Selecting one of the crystals of four elements by its effective electron mass

The question was which of 17 crystals of four elements had an effective electron mass of 0.704 mₑ, within 0.040 mₑ. The effective electron mass was calculated with WC in SIESTA 5.4.2, one candidate at a time. The band gap of each candidate was known from earlier calculations and is listed in the following table.

```
candidate,structure,band gap (eV)
Li2LuYF8,I-4,7.565
ZnAu2SiS4,I-4,0.737
SrBiSbO6,P312,1.311
Rb2KScF6,Fm-3m,6.636
Mg7Te5SeS,Cm,2.138
SrLaGaO4,I4mm,3.292
Ga3CuP2Se2,P-4m2,0.423
Ba3Ti2PbO9,Cmmm,1.099
ZrTi2SnO8,Imm2,1.638
SiGe2SnO8,Imm2,1.180
ScAl2BiO6,R3,2.717
Zn3CdSeS3,P3m1,0.808
LuScV2O8,I-4m2,2.685
Sr2ScNbO6,Amm2,1.224
ZrTi2SnO8,I-4,2.123
Mg2TiSiO6,Cm,2.092
BeCdNCl,P3m1,0.567
```

Among crystals of four elements, a larger band gap had mostly gone with a larger effective electron mass in earlier results. The choice of candidates followed this trend.

For ScAl2BiO6, the first candidate, the effective electron mass was 0.536 mₑ. Since the result was too low, the search moved to SrLaGaO4, a crystal with a larger band gap of 3.292 eV. Its value was 0.707 mₑ. It was thus the crystal that had been looked for, with a result matching the target of 0.704 mₑ.